It is to be determined at which pressure the change in volume per atom of YCuSO (Pmm2) is -12.5 %, with a tolerance of 0.5 %. PBE calculations in CP2K are used for this. The choice of setting is confined to 5, 10, 15 and 20 GPa, as runs cannot be performed anywhere else.

A first run was made at 10 GPa, giving -9.3 %.

A second run at 5 GPa was needed, because the value was too high and one run alone gives no direction. It yielded -5.2 %.

The linear estimate based on the last two runs is about 13.9 GPa. Since 15 GPa is the nearest available setting, it was chosen, giving -12.6 %.

The value is accepted, since it falls within the tolerance of the target. The search ends after three runs.